Which of the crystals of space group R3m has the wanted minimum direct gap?

The goal here is to find, among 10 crystals of space group R3m, a crystal with a minimum direct gap of 1.2 eV, within 0.1 eV. Each candidate is calculated separately with LDA in SIESTA.

We start from the volume per atom of each candidate, which earlier calculations have already provided:

```
candidate   volume per atom (Å³)
ScGaIn2N4                  11.25
GaInCdO4                   12.55
ScGeBiTe4                  29.33
ScAl2GaN4                   9.15
AlGaIn2N4                  12.93
WTe2                       24.32
Cd5Te4S                    30.52
Y2Pd2SiTe                  21.52
Y2ScGaN4                   12.04
Mg2SnPb2S5                 21.84
```

In earlier results for crystals of space group R3m, the volume per atom and the minimum direct gap mostly move in opposite directions, so a larger volume per atom points to a smaller minimum direct gap. This guides the choice. For AlGaIn2N4, the first candidate, the calculated minimum direct gap is 0.5 eV. Since the result is below the target, we look for a smaller volume per atom. ScAl2GaN4, at 9.15 Å³, gives 2.3 eV. Drawing a straight line through the previous two points, the target should be near a volume per atom of 11.46 Å³. The nearest remaining candidate is ScGaIn2N4, at 11.25 Å³, which gives 1.4 eV. The linear estimate from the last two results is a volume per atom of about 11.72 Å³. The closest remaining candidate is Y2ScGaN4, with 12.04 Å³, and it yields 1.2 eV. With a result this close to 1.2 eV, this crystal is the answer, found after four runs.